The task is to find which of 10 crystals that contain arsenic has a mean nearest-neighbour distance of 2.39 Å, within 0.03 Å. The mean nearest-neighbour distance is calculated for one candidate at a time with MACE-MPA-0 in MACE. The table below gives the mean atomic mass for each candidate.

| candidate | structure | mean atomic mass (u) |
|---|---|---|
| In5Sb3AsP | R3m | 104.53 |
| Ga3AsPN | Cm | 54.85 |
| Al2Ga5SbAs6 | R3m | 69.56 |
| Al3InAs3N | Cm | 54.32 |
| Al3Ga3AsP5 | P3m1 | 43.33 |
| Hg2AsCl | P3m1 | 127.89 |
| NbPbAsO6 | P312 | 52.34 |
| Li3AsO4 | Pmn2_1 | 19.97 |
| In5Sb2As3 | Imm2 | 104.24 |
| Ga2AsP | C2/m | 61.34 |

In earlier results for crystals that contain arsenic, mean atomic mass and mean nearest-neighbour distance mostly increase together. Candidates are chosen accordingly. NbPbAsO6 is calculated first and gives 1.97 Å. Since the value is below the target, In5Sb2As3 is chosen next for its higher mean atomic mass of 104.24 u. It yields 2.72 Å. The linear estimate is a mean atomic mass of about 81.40 u. Among the candidates not yet calculated, Al2Ga5SbAs6 is closest with 69.56 u. It gives 2.50 Å. A linear estimate from the last two results gives a mean atomic mass of roughly 52.22 u. The closest remaining candidate is Al3InAs3N (54.32 u), with a result of 2.30 Å. A straight line through the last two results puts the target at a mean atomic mass of about 61.18 u. Of the remaining candidates, Ga2AsP comes nearest (61.34 u), and it gives 2.37 Å. With this result the target of 2.39 Å is met. This is the crystal sought.